Which strain along [0001] under uniaxial stress brings the density of states near the Fermi level of ThSi (P6_3/mmc) to 0.201 states/eV per atom? We accept anything within 0.004 states/eV per atom. To find out, we run r2SCAN in the unnamed code. Nothing between the listed points is computed. The available settings are -1.5, 0, +1.5 and +3 %.

The search begins at +1.5 %, which gives 0.177 states/eV per atom. This falls short. One run cannot show the direction, so we check +3 %. It gives 0.167 states/eV per atom. Draw a straight line through the last two runs. It hits the target at about -2.1 %. The nearest setting we can use is -1.5 %, and it gives 0.248 states/eV per atom. We have bracketed it. The target falls between -1.5 % and +1.5 %. The next run is at 0 %, giving 0.198 states/eV per atom. This is close enough to 0.201 states/eV per atom. We are done, after four runs. For exactly 0.201 states/eV per atom, interpolation between the runs points to about -0.09 %.